### The volume per atom of KBiO2 (R-3m) as a function of pressure: locating the target

The question for KBiO2 (R-3m) is at which pressure its volume per atom reaches 15.819 Å³, within 0.070 Å³. We are answering it with PBEsol calculations in the unnamed code. Runs are only possible at 0, 2.5, 5 and 7.5 GPa.

At 0 GPa, the starting point, the result is 17.188 Å³. So far the result is too high. Since pressure lowers the volume per atom, we moved to 2.5 GPa next, and that gave 16.653 Å³. Following a straight line through the last two runs, the target should be near 6.4 GPa. At 7.5 GPa, the nearest setting available, we get 15.810 Å³. This is close enough to the target of 15.819 Å³, and we stop after three runs.